Tuning the band gap of GeO2 (rutile) through the biaxial strain in the (001) plane

The question for GeO2 (rutile) is this: at which biaxial strain in the (001) plane does its band gap come to 1.508 eV, within 0.010 eV? Calculations with PBE in FLEUR will tell us. The only settings at which we can run the calculation are -3, -2, -1 and 0 %.

We begin at 0 %, where the calculation yields 1.217 eV. The first run was made at one end of the range of settings, and its value came out too low. Only settings on one side of it are left to try, so we turn next to -1 %, which gives 1.296 eV. A linear estimate from the last two runs places the target near -3.7 %. The nearest setting we can use is -3 %, and there the calculation gives 1.501 eV. The target is met at -3 % with 1.501 eV, and the search has taken three runs.